The question here is at which thickness of a film with (11-20) faces the band gap of AlInAs2 (P3m1) reaches 1.08 eV, within 0.05 eV. We answer it with LDA calculations in PySCF. The geometries were taken from an earlier relaxation with HSE06. The calculations are restricted to the following settings: 4.1, 8.3, 12.4 and 16.6 Å.

Starting at 4.1 Å, we obtain 1.86 eV.

The starting setting was at one end of the range, and the value it produced is too high. This leaves only settings on one side to try. We therefore continue with 8.3 Å, which yields 1.43 eV.

The change was in the right direction but too small, so we go on to 12.4 Å and obtain 1.05 eV.

Since this matches the target of 1.08 eV within the tolerance, no further runs are needed.